**What strain along [11-20] under uniaxial stress brings the band gap of GaSe (P-6m2) to a target value**

At what strain along [11-20] under uniaxial stress does GaSe (P-6m2) get a band gap of 0.94 eV, within 0.02 eV? Calculations with PBE+D3 in CP2K 2026.2 answer that. The crystal structures had been relaxed with PBE+D3(BJ) before these calculations. As for the grid, it covers -3, -2, -1 and 0 % and nothing in between, since no other settings could be run.

First try: -2 %, which gives 0.90 eV. That is too low, and one run doesn't show which way to go, so the second run is at -3 %. It gives 0.99 eV. Neither -3 % nor -2 % gets within tolerance, although 0.94 eV lies between their results and no setting sits between them. Best of the two is -2 % with 0.90 eV. Linear interpolation suggests the target corresponds to about -2.4 %.